The aim here is to find the share of In replaced by Al at which In2O3 (R-3c) has a band gap of 4.2 eV to within 0.3 eV. We address this with HSE06@PBE in GPAW. Structural relaxation was carried out separately, with r2SCAN, ahead of these calculations. Runs are available at 0, 25, 50, 75 and 100 % and at no other settings.

At 100 %, the starting point, the result is 8.1 eV. Because the first run was already at a limit of the range and came out too high, the remaining choices all fall on one side. 75 % was next in line and produced 5.5 eV. Since the previous step had not gone far enough, we moved further in the same direction, to 50 %, which gives 4.0 eV. That result lies within the tolerance, and no further runs were needed. The search took three runs in total. If we interpolate between the calculated points, a value of exactly 4.2 eV corresponds to about 53.3 %.